We ask at which biaxial strain in the (001) plane the volume per atom of Ta2NbCo12W (I4/mmm) reaches 11.45 Å³, within 0.01 Å³. We answer this with PET-OMAD-S calculations in UPET. Calculations are available only at -0.8, 0, +0.8 and +1.6 %.

Our first run uses −0.8 % and returns 11.34 Å³. The result to date is too low. The next step follows from the fact that stretching a crystal usually gives it more volume. Setting +0.8 % gives 11.54 Å³.

A straight line through the last two runs reaches the target near +0.08 %. The nearest available setting is 0 %. It gives 11.45 Å³. This agrees with the target within the tolerance, and the search ends.